This section determines the strain along [100] under uniaxial stress for which WP2 (Cmc2_1) attains a volume per atom of 14.18 Å³, to within 0.02 Å³, using LDA calculations in GPAW 26.7.0. Runs can be carried out only at -2.4, -1.2, 0, +1.2 and +2.4 %, so the answer has to be found among these settings.

The initial run is made at 0 % and gives 14.27 Å³. Stretching a crystal usually gives it more volume, as is known from physics. With the current value too high, this fixes the side on which the next setting lies, and −1.2 % was therefore run. Its result was 14.18 Å³. The value now agrees with the target of 14.18 Å³ within the tolerance, and the search is complete after two runs.